Finding the biaxial strain in the (001) plane at which MnSbSe2I (C2/m) reaches a target density

This search varies the biaxial strain in the (001) plane for MnSbSe2I (C2/m) until its density comes within 0.020 g/cm³ of 5.169 g/cm³. Each run uses PBE in VASP. Runs are possible only at 0, +1.5, +3 and +4.5 %.

Starting at 0 %, the calculation returns 5.477 g/cm³.

The current result is too high. It is known that stretching a crystal usually lowers its density. This points to +1.5 %, which gives 5.377 g/cm³.

The last two runs, joined by a straight line, point to about +4.6 %. The next run, at +4.5 %, the nearest available setting, gives 5.171 g/cm³.

This meets the target of 5.169 g/cm³ within the tolerance, and the search stops.